For SrO (rock salt), we searched for the pressure yielding a change in volume per atom of -10.78 % within 0.40 %, with each run calculated at the rigid-ion Morse level in LAMMPS. Runs can be carried out only at 3, 6, 9 and 12 GPa, with no intermediate settings.

A first calculation at 3 GPa gives a value of -3.54 %. With the first run placed at one end of the range of settings and its result too high, all remaining candidates lie on a single side. Among them, 6 GPa comes next, and it gives -6.44 %.

The last step went in the right direction but not far enough, so we continued further to 12 GPa, which gives -11.05 %. With this result inside the tolerance, the search stops, having taken three runs in total. An exact value of -10.78 % would correspond, by interpolation, to about 11.65 GPa.

The table below lists all of the runs described above, in the order in which they were carried out.

| pressure (GPa) | change in volume (%) |
|---|---|
| 3 | -3.54 |
| 6 | -6.44 |
| 12 | -11.05 |